A target volume per atom among crystals that contain barium

This search asks which of 12 crystals that contain barium reaches a volume per atom of 16.9 Å³, within 0.9 Å³. We use AM05 in SIESTA 5.4.2 and calculate one candidate at a time. To guide the search, we can use the mean atomic mass of each candidate, which is already known and given in the table.

```
candidate          structure  mean atomic mass (u)
BaSr2Hf3O9            P4/mmm                 66.14
Ba3BiN              P6_3/mmc                127.00
BaTiO3      cubic perovskite                 46.64
BaCaTi2O6             P4/mmm                 36.91
Ba2PCl                  R-3m                 85.27
Ba2ZrHfO6              Fm-3m                 64.04
BaTi2PbO6               Amm2                 53.63
BaClF                 P4/nmm                 63.93
BaAlSi                 P-6m2                 64.13
BaCaRu2O6               Imm2                 47.55
BaYO3                   Imma                 54.85
Ba2ScTaO6             P4/mmm                 59.66
```

Our choice was guided by earlier results for crystals that contain barium, which show that those with a higher mean atomic mass mostly also have a larger volume per atom.

1. First we calculate BaClF, which gives 23.4 Å³.
2. We need to bring the value down, so the next crystal should have a lower mean atomic mass. We pick BaCaRu2O6 (47.55 u) and get 12.1 Å³.
3. From a linear estimate based on the last two results, a mean atomic mass of about 54.51 u should reach the target. The best match left is BaYO3, at 54.85 u, which gives 16.7 Å³.

This is the crystal we were looking for, so the search ends here after three runs.